Calculations with PBEsol in the unnamed code are used to determine the biaxial strain in the (0001) plane at which the mean nearest-neighbour distance of Na6S5O (P31m) equals 2.286 Å, within 0.001 Å. It is assumed that runs are possible at 0, +1.2, +2.4 and +3.6 % and at no other settings.

The search is begun at 0 %, where 2.267 Å is found. The next setting is fixed by the observation that stretching a crystal usually moves its atoms apart. As the present value is too low, the run is made at +2.4 %. It gives 2.281 Å. From a linear estimate based on the last two results, the target should be reached near +3.3 %. The run is therefore made at +3.6 %, the closest setting available, and 2.286 Å is obtained. The required value, 2.286 Å, is reproduced within the tolerance, and the search is concluded.